Adjusting biaxial strain in the (0001) plane to set the density of InBP2 (R3m)

Calculations with PET-OMAD-S in UPET were used to find the biaxial strain in the (0001) plane at which the density of InBP2 (R3m) came to 4.46 g/cm³, to within 0.01 g/cm³. Runs were available for -3.6, -2.4, -1.2 and 0 %, and only for these.

The run at 0 % came first and yielded 4.39 g/cm³. It is known that stretching a crystal usually lowers its density. With the value too low, -1.2 % was chosen next and gave 4.46 g/cm³. With 4.46 g/cm³ at -1.2 %, the target of 4.46 g/cm³ was met. In total, two runs were made.